For KTaO3 (cubic perovskite), the task is to find the biaxial strain in the (001) plane at which the minimum direct gap comes to 2.701 eV, give or take 0.007 eV. The runs were done with PBEsol in PySCF. For the crystal structures, a relaxation with another method, PBE, was done first. One thing to be aware of is that the setting cannot be varied freely. Runs are possible at -2, -1, 0, +1 and +2 % and at no other values.

I started at +2 %, which gives 2.639 eV. Starting at an extreme setting has a useful consequence here: the value was too low, so every remaining candidate lies on the same side. The next run used 0 % and returned 2.759 eV. If the value changed linearly, the target would be reached near +1.0 %. So the next run is at +1 %, the nearest setting available, giving 2.701 eV. This result is within the tolerance, which ends the search.